Target: density of Al5Co2 (P6_3/mmc) equal to 4.366 g/cm³, tolerance 0.007 g/cm³. Variable: biaxial strain in the (11-20) plane. Method: r2SCAN. Program: VASP 6.6.1. Runs are available only at the following settings: -0.8, 0, +0.8 and +1.6 %.

Run 1, at 0 %: 4.462 g/cm³. Because stretching a crystal usually lowers its density, and the value obtained so far is too high, the search moves to +0.8 %. This run gives 4.414 g/cm³. The last two results, joined by a straight line, put the target near +1.60 %. The run is made at +1.6 %, the closest available setting, and gives 4.367 g/cm³. This value lies within the tolerance around the target of 4.366 g/cm³, so the search stops here.